### Zr4HfO10 (R-3m): adjusting pressure to reach a chosen lattice parameter c

We want to find the pressure at which the lattice parameter c of Zr4HfO10 (R-3m) reaches 43.7462 Å, within 0.0300 Å. To answer this, we run calculations with PBE in VASP. Only the settings 0, 3, 6 and 9 GPa are open to us for calculations.

The search starts at 0 GPa, where the result is 44.2462 Å. So far the result is too high. We know that pressure usually shortens the lattice parameters. This points to 3 GPa, which yields 44.0659 Å. We fit a straight line to the last two runs and find the target at roughly 8.3 GPa. Running at 9 GPa, the nearest available setting, gives 43.7331 Å. The search stops here, with three runs in total, because this value matches 43.7462 Å closely enough.